What we set out to find was the pressure that brought the entropy at 298 K of Nb (bcc) to 36.04 J/(K·mol of atoms) within 0.06 J/(K·mol of atoms), using PBE calculations in VASP 6.6.1. Only the settings 0, 1.5, 3 and 6 GPa are admissible for the calculations.

At 0 GPa, the starting point, the calculation gave 36.40 J/(K·mol of atoms). That first run, at the outermost setting, gave a value that was too high. Nothing lay past it, so we went the other way to 3 GPa, and the result was 35.73 J/(K·mol of atoms). A straight line through the last two runs reached the target at about 1.6 GPa. The nearest setting available was 1.5 GPa, and it gave 36.04 J/(K·mol of atoms). This result was close enough to the target of 36.04 J/(K·mol of atoms), and the search ended after three runs.